**Finding the strain along [001] under uniaxial stress that gives Zr2SiPbO8 (I-4m2) a chosen volume per atom**

At which strain along [001] under uniaxial stress does the volume per atom of Zr2SiPbO8 (I-4m2) reach 12.592 Å³, within 0.006 Å³? Calculations with PET-MAD-S 1.6 in UPET answer this. For this question the available settings are 0, +0.8, +1.6 and +2.4 %. No other values can be computed.

A first run is made at 0 %. It gives 12.477 Å³. It is known that stretching a crystal usually gives it more volume. As the value obtained so far is too low, the search moves to +1.6 %, and the result there is 12.552 Å³. A straight line through the last two runs reaches the target at about +2.45 %. The nearest available setting is +2.4 %, which gives 12.592 Å³. This is close enough to the target to fall within the tolerance, and the search finishes with three runs.